For Si3N4 (Fd-3m), I want to know at which share of Si replaced by Ge the band gap equals 3.0 eV to within 0.1 eV. I run ABINIT with PBE at a series of settings to find out. Runs are possible only at 0, 33.3, 50, 83.3 and 100 %, so the answer has to come from these settings.

I started at 0 %, which gives 3.4 eV. Since the first value, taken at one end of the available settings, was too high, the remaining candidates all lie on a single side. Next comes 50 %, and it gives 2.6 eV. From a straight line through the two most recent points, the target should be near 25 %. Running at 33.3 %, the closest available setting, gives 3.0 eV. This meets the target within the tolerance, so I concluded the search after three runs.